Which biaxial strain in the (001) plane puts the density of CoSi2 (fluorite) at 5.023 g/cm³, allowing 0.004 g/cm³ either way? Runs with PET-OMat-S in UPET 0.3.1 provide the answer. The calculations could be run only at -4.5, -3, -1.5 and 0 %.

A first run at 0 % returns 4.973 g/cm³. The result is too low. Basic physics says that stretching a crystal usually lowers its density. This makes -3 % the sensible next setting. It returns 5.048 g/cm³. A straight line through the last two runs reaches the target at about -2.0 %. The nearest available setting is -1.5 %, which gives 5.025 g/cm³. That is within the tolerance, so the search ends here.

All of the calculations described so far appear below. They are listed in the order they were run.

| strain (%) | density (g/cm³) |
|---|---|
| 0 | 4.973 |
| -3 | 5.048 |
| -1.5 | 5.025 |